Finding the biaxial strain in the (001) plane that gives Si2GeSn (Pmm2) a chosen Poisson's ratio

For Si2GeSn (Pmm2), the question is which biaxial strain in the (001) plane gives a Poisson's ratio of 0.228 within 0.001. It is answered with PBEsol calculations, run in Quantum ESPRESSO 7.5. Runs are possible at 0, +0.75, +1.5 and +2.25 %, and not at any setting in between.

Starting at 0 %, the calculation gives 0.241.

The first run used a setting at one end of the available range, and its result was too high. Only settings on one side of it remain, so the next run uses +1.5 %, which gives 0.228.

Since this falls within the tolerance, the search is complete after two runs.